The density of TiRuO3 (R3c) depends on the pressure. Runs with PBEsol in GPAW are used to find where it comes to 6.578 g/cm³, within 0.010 g/cm³. Runs can only be done at 0, 2.5, 5 and 7.5 GPa. Nothing in between is available.

Starting at 0 GPa, the calculation returns 6.537 g/cm³. The value so far is too low. Since pressure raises the density, the next run moves to 2.5 GPa, which gives 6.602 g/cm³. The search ends without a setting inside the tolerance. 6.578 g/cm³ falls between the results for 0 GPa and 2.5 GPa. Closest: 2.5 GPa, with 6.602 g/cm³. Interpolating linearly between the two gives roughly 1.6 GPa.